**Finding a crystal with a required band gap among crystals of space group I-4m2**

Our question is which of 11 crystals of space group I-4m2 has a band gap equal to 5.533 eV, within a tolerance of 0.200 eV. We answer it by calculating one candidate at a time, with B3LYP in VASP. It should be mentioned that the crystal structures were taken from an earlier relaxation with PBE. Before we begin, we collect the known values of mean atomic mass for all candidates in a table.

| candidate | mean atomic mass (u) |
|---|---|
| ZnCdTeSe | 96.09 |
| Ga5As2P3 | 59.14 |
| LaTaGe2O8 | 49.43 |
| Zn3Te2S | 80.57 |
| Sc2GeTe4 | 96.13 |
| Ga3Sb2P | 80.61 |
| HfTiO4 | 48.39 |
| LaTi2TaO8 | 45.30 |
| In5As2P3 | 81.69 |
| Zn4SnS5 | 54.05 |
| Zr2TiSiO8 | 32.20 |

For crystals of space group I-4m2, earlier results suggest a simple rule: where the mean atomic mass is higher, the band gap is mostly smaller. We let this rule guide the search.

To begin with, we calculate ZnCdTeSe and find a band gap of 1.424 eV. Since the value is too low, the next candidate should have a lower mean atomic mass. We take LaTi2TaO8 (45.30 u) and find 4.238 eV. This is too low, so we next choose a crystal with a lower mean atomic mass: Zr2TiSiO8, whose mean atomic mass is 32.20 u. It gives 5.450 eV. With this result we have found the crystal we were looking for, and no further candidates need to be examined.